**Finding the strain along [010] under uniaxial stress at which Hf3SiO8 (Immm) reaches a target density**

At which strain along [010] under uniaxial stress does the density of Hf3SiO8 (Immm) reach 8.28 g/cm³, within 0.01 g/cm³? We answer this with PBE calculations in VASP. The choice is limited to -1.6, -0.8, 0, +0.8 and +1.6 %. A run at a setting in between is not possible.

The first setting is 0 %. It gives 8.33 g/cm³.

From physics we know that stretching a crystal usually lowers its density. The current value is too high, so we move to +0.8 %. The result is 8.28 g/cm³. The value matches 8.28 g/cm³ within the tolerance, and no further run is needed.